To find the thickness of a film with (010) faces that brings the ionisation energy of Zn2SeS (Cm) to 5.873 eV within 0.010 eV, a series of PBEsol calculations was run in Quantum ESPRESSO. Calculations are, however, available only at 3.9, 5.8, 7.8 and 9.7 Å, so the answer must be drawn from these settings alone.

The first run, at 3.9 Å, gives 6.139 eV. 7.8 Å is taken next, because the first run, made at the outermost setting, returned a value that was too high and so left only one direction open. The value at 7.8 Å is 5.949 eV.

Since the previous step fell short, the setting is advanced to 9.7 Å, where the result is 5.874 eV. This falls within the tolerance, and the search concludes after three runs.